## Adjusting share of O replaced by P to reach a set lattice parameter b for WMo3O12 (Pm)

The share of O replaced by P is sought at which WMo3O12 (Pm) has a lattice parameter b of 3.731 Å (tolerance 0.001 Å). Runs are done with rVV10 in the unnamed plane-wave code. The available settings are limited to 0, 2.08, 4.17 and 8.33 %, and no runs are possible in between.

The first run, at 4.17 %, gives 3.726 Å. Since the value is too low and one run does not show the trend, the next run is at 2.08 %. Result: 3.728 Å.

The last step went the right way but not far enough. The next run, at 0 %, gives 3.731 Å. That meets the target of 3.731 Å within the set tolerance, so no further runs are needed.